For MgS (rock salt), the width of the top valence band should reach 2.45 eV, within 0.02 eV. The isotropic strain needed is found with LDA in the unnamed code. The choice is limited to -3, -2.5, -2, -1.5, -1, -0.5, 0, +0.5, +1, +1.5, +2, +2.5 and +3 %, since runs are possible only there.

The search starts at 0 %, which gives 2.54 eV. This is too high, and one run does not show which way to go, so a second run follows at +3 %. It gives 2.29 eV. A straight line through the last two runs reaches the target at about +1.08 %. The nearest available setting, +1 %, gives 2.45 eV. This is within the tolerance, so the search ends after three runs.